The question is this. At which share of O replaced by S does the lattice parameter c of CaZnO2 (Pmmn) reach 6.5475 Å, within 0.0600 Å? Calculations with PBEsol in Quantum ESPRESSO will answer it. Only the settings 0, 25, 75 and 100 % can be computed. Values between them are not available.

The first setting is 75 %. It gives 7.2850 Å. The value is too high, but one run gives no direction. A further run at 0 % is needed. It yields 6.2670 Å.

On a linear estimate, the target lies at about 21 %. The nearest setting we can use is 25 %. There the value is 6.5887 Å. The result is close enough to 6.5475 Å. The search is complete after three runs.